### Screening of crystals that contain lithium for longitudinal speed of sound

The aim is to find, among 12 crystals that contain lithium, one with a longitudinal speed of sound of 6.478 km/s to within 0.100 km/s. Candidates are calculated one after another using MACE-MPA-0 in MACE 0.3.16.

Each candidate's mean atomic mass, known beforehand, is given in the following table.

| candidate | mean atomic mass (u) |
|---|---|
| Li2Ta2CdO7 (I4/mmm) | 50.0 |
| Li2PtO2 (Immm) | 48.2 |
| Li2ZrMoO6 (R3) | 29.7 |
| Li3ScMo2As2O14 (P-1) | 28.7 |
| LiCuO (Cmme) | 28.8 |
| Li2CdSi2Sn (R3m) | 50.2 |
| LiMgP (Pnma) | 20.7 |
| KLiBi2O6 (R3) | 56.0 |
| Na3Li5Se4 (P-43m) | 35.0 |
| Li4HgRh2Pb (R3m) | 80.2 |
| LiAl3 (I4/mmm) | 22.0 |
| Li3NbS4 (P-43m) | 30.2 |

Guided by earlier results for crystals that contain lithium, in which a higher mean atomic mass mostly came with a lower longitudinal speed of sound, the search picks its candidates accordingly. The first candidate is Li3NbS4, with a calculated longitudinal speed of sound of 3.958 km/s. Too low a result leads to LiMgP, a candidate with a lower mean atomic mass (20.7 u). The calculation gives 6.888 km/s. A linear estimate puts the target at a mean atomic mass of about 22.0 u. Of the remaining crystals, LiAl3 is nearest, at 22.0 u, and it yields 6.543 km/s. In total three runs were needed to find the crystal that was looked for.